Using r2SCAN in VASP 6.6.1, we searched for the biaxial strain in the (001) plane at which Si (diamond) has a volume per atom of 19.906 Å³, within 0.030 Å³. Only -2.25, -1.5, -0.75 and 0 % are available as settings for the runs.

We started at 0 %. This gives 20.120 Å³.

It is known that stretching a crystal usually gives it more volume. The result so far was too high, so the next setting was -0.75 %. This gave 19.927 Å³. This meets the target within the tolerance. The search required two runs.